# Adjusting biaxial strain in its plane to reach a target band gap for Ga2In2TeSe3 (single layer)

Goal: a band gap of 1.823 eV for Ga2In2TeSe3 (single layer), within 0.004 eV, by adjusting the biaxial strain in its plane. All runs use HSE06@PBE in GPAW 26.7.0. The geometries come from a prior relaxation carried out with PBEsol. Calculations can be run at 0, +0.75, +1.5 and +3 %, but not at values in between or beyond these.

My first run is at 0 % and gives 1.836 eV. Because the first run, at the end of the range, gave a value that was too high, I could only move in one direction. I chose +0.75 % and obtained 1.830 eV. The straight line through the last two results crosses the target at about +1.63 %. At the nearest setting, +1.5 %, I get 1.820 eV. With that, the target is met and no further runs are needed.